The aim is to find which of 13 films that contain aluminium has an electron affinity of 3.39 eV, within 0.06 eV. The electron affinity is calculated for one candidate at a time with PBEsol in SIESTA. The calculations used crystal structures relaxed with r2SCAN. For each candidate, the band gap is already known from earlier calculations and is shown in the table.

```
candidate          crystal structure    film  band gap (eV)
Al3GaBiAs3(11-20)                R3m   8.3 Å          0.806
Al4Sb3As(11-20)                  R3m   4.3 Å          1.635
ScAl2GaO6(10-10)               P-3m1   5.4 Å          2.292
Al2CO(11-20)                   P-6m2   6.9 Å          2.371
AlBSbN(11-20)                   P3m1   3.4 Å          1.705
Al2In2P3N(11-20)                P3m1   3.8 Å          2.110
Al2SbP(11-20)                   P3m1   6.1 Å          0.571
Sc3Al2N5(100)                   C2/m   8.8 Å          0.900
K2NaAlF6(110)                  Fm-3m  11.5 Å          5.798
Ga3AlAs4(11-20)                 P3m1   4.0 Å          1.888
Sc2AlIn3N6(010)                 C2/m  14.4 Å          0.440
AlGaIn2P4(010)                    Cm   8.0 Å          1.339
AlGaAsP(010)                      Cm   5.9 Å          0.386
```

Among films that contain aluminium, a larger band gap has mostly gone together with a smaller electron affinity in earlier results, and the choice was made accordingly.

1. The first candidate is AlGaAsP(010), with an electron affinity of 4.90 eV.
2. Because the result is too high, Al2CO(11-20) is calculated next, as its band gap of 2.371 eV is larger. It gives 2.84 eV.
3. A straight line through the last two results puts the target at a band gap of about 1.841 eV. Of the crystals left, Ga3AlAs4(11-20) comes nearest, at 1.888 eV, and gives 3.64 eV.
4. From the last two results, a linear estimate gives roughly 2.039 eV for the band gap. The candidate left that comes nearest is Al2In2P3N(11-20) (2.110 eV). It gives 3.36 eV.

Since the result agrees with 3.39 eV, this crystal is the one that was looked for.